Pd (fcc) and its pressure: a scan of volume per atom

To find the volume per atom giving Pd (fcc) a pressure of 8.6 GPa (tolerance 0.8 GPa), a series of BLYP+D4 calculations was carried out in VASP. The settings open to calculation are limited to 14.455, 14.75, 15.045, 15.34, 15.382 and 15.635 Å³.

Starting at 15.34 Å³, the result is 0.8 GPa. At this stage the result is too low. It is known that a smaller volume means a higher pressure, so the search moved to 14.75 Å³, which gave 8.3 GPa. The result is within the tolerance, and no further runs are needed.